We search 9 crystals with the zinc-blende structure for one with an effective electron mass of 0.083 mₑ, within 0.010 mₑ. One candidate at a time is calculated with PBE+D4 in VASP.

Before choosing, we collect what is already known. Earlier calculations provide the minimum direct gap for each candidate:

```json
[
  {"candidate": "InP", "minimum direct gap (eV)": 0.63},
  {"candidate": "AlP", "minimum direct gap (eV)": 3.35},
  {"candidate": "BeS", "minimum direct gap (eV)": 5.64},
  {"candidate": "ZnTe", "minimum direct gap (eV)": 1.28},
  {"candidate": "CdTe", "minimum direct gap (eV)": 0.72},
  {"candidate": "AlAs", "minimum direct gap (eV)": 2.03},
  {"candidate": "BeTe", "minimum direct gap (eV)": 3.59},
  {"candidate": "BP", "minimum direct gap (eV)": 3.44},
  {"candidate": "BAs", "minimum direct gap (eV)": 3.29}
]
```

To decide which candidate to try, we use what is known about crystals with the zinc-blende structure. Earlier results show that those with a larger minimum direct gap mostly have a larger effective electron mass.

1. The first calculation is for InP and gives 0.050 mₑ.
2. The value is short of the target, so a crystal with a larger minimum direct gap comes next. For ZnTe, with 1.28 eV, the result is 0.088 mₑ.

This crystal meets the target of 0.083 mₑ within the tolerance. The search ends here, after two runs.